# Finding the biaxial strain in the (0001) plane that gives In4SeS3 (P-3m1) the wanted band gap

At what biaxial strain in the (0001) plane does In4SeS3 (P-3m1) reach a band gap of 0.32 eV, within 0.03 eV? To find out, I run calculations with PBE+D3(BJ) in VASP 6.6.1. For reference, the settings that can be run are -1, 0, +1 and +2 %. Values in between cannot be computed directly.

Starting at +1 %, the calculation gives 0.50 eV.

This is above the target. To see how the value responds, I run at +2 % as well and get 0.33 eV.

This lies within the tolerance of the target, so the search ends here.